Calculations with PW91 in GPAW were used to find the biaxial strain in the (001) plane giving Sc2AlGaN4 (Cm) a band gap of 1.123 eV, within 0.006 eV. The structures used here came from an earlier relaxation with PBE. Runs were possible only at the following settings: -4.5, -3, -1.5 and 0 %.

The first run, at -1.5 %, gave 1.105 eV. Too low so far. One run alone could not show the direction, and a second was made at -4.5 %, with 1.287 eV. Since the target fell between the runs at -4.5 % and -1.5 %, -3 % was tried next and gave 1.120 eV. With this the target was reached within the tolerance. The search took three runs in total. Interpolated between the runs, exactly 1.123 eV would have been reached at about -3.03 %.